Goal: among 14 crystals of space group P4/mmm, find one whose net spin moment per atom is 0.574 μB within 0.080 μB. Method: PBE calculations in SIESTA 5.4.2, one candidate after another. Before these calculations, the structures had been relaxed with PBEsol, which is a different method. The following table gives the density of states near the Fermi level of the candidates, taken from earlier calculations.

| candidate | DOS within 0.2 eV of the Fermi level (states/eV per atom) |
|---|---|
| La2AlNiO6 | 0.1 |
| Mn2ZnAl | 0.7 |
| MnNi6Pt | 1.4 |
| Mn2CoNi | 0.8 |
| Mn2AuIr | 1.0 |
| La2TiCoO6 | 0.2 |
| Fe6PdPt | 1.0 |
| Ti2MnFe | 0.6 |
| FePd | 0.6 |
| FeRuBi2O6 | 0.4 |
| Ba2TiRuO6 | 0.4 |
| Al2CoIr | 0.3 |
| Mn3NiN | 0.9 |
| ScFe2BiO6 | 0.5 |

Among crystals of space group P4/mmm, a higher density of states near the Fermi level mostly goes with a larger net spin moment per atom, as earlier results show. We use this to choose among the candidates.

We start with La2AlNiO6, which gives 0.021 μB.

This is too low, so the next candidate should have a higher density of states near the Fermi level. We take Al2CoIr, whose density of states near the Fermi level is 0.3 states/eV per atom. It gives 0.063 μB.

Too low. Following the rule of thumb, we pick ScFe2BiO6, with a higher density of states near the Fermi level of 0.5 states/eV per atom. The result is 0.536 μB.

The value is within the tolerance. This crystal is therefore the one sought, and the search ends after three runs.